At which biaxial strain in the (001) plane does the density of KNbO3 (cubic perovskite) come to 4.42 g/cm³, within 0.01 g/cm³? This is determined with CHGNet 0.3.0 in the chgnet package. The accessible settings are limited to 0, +0.75, +1.5 and +2.25 %.

A first run at 0 % gives 4.47 g/cm³. The current value is too high, and stretching a crystal usually lowers its density. Accordingly, +1.5 % is tried next and yields 4.37 g/cm³. A linear estimate from the last two runs puts the target at about +0.75 %. The nearest setting available is +0.75 %, which gives 4.42 g/cm³. The target of 4.42 g/cm³ is thus met within tolerance, after three runs.